We searched for the pressure that brought the lattice parameter c of ZrTiPb2O6 (Pmm2) to 4.1199 Å, within 0.0100 Å, using r2SCAN calculations performed with VASP 6.6.1. The grid of settings comprised 0, 5, 10 and 15 GPa only.

The first run, at 5 GPa, gave 4.1846 Å. The run so far had given a value that was too high. The next setting, 10 GPa, was taken on the side indicated because pressure usually shortens the lattice parameters. It yielded 4.1196 Å. This lay close enough to the target of 4.1199 Å, and the search stopped after two runs.